Using LAMMPS with Buckingham, we search for the biaxial strain in the (010) plane at which the density of TiO2 (Pbcn) equals 4.451 g/cm³, allowing 0.005 g/cm³. Runs can be performed at -1, -0.5, 0, +0.5 and +1 %, but not at any intermediate setting.

Our first run is at -0.5 % and gives 4.442 g/cm³.

Given that stretching a crystal usually lowers its density, we step from a result that is too low to -1 %. There we find 4.466 g/cm³. We close the search with -0.5 % as the best setting, at 4.442 g/cm³, though it is outside the tolerance. The target of 4.451 g/cm³ lies between the results for the neighbours -1 % and -0.5 %, and a straight line between them meets it at about -0.69 %.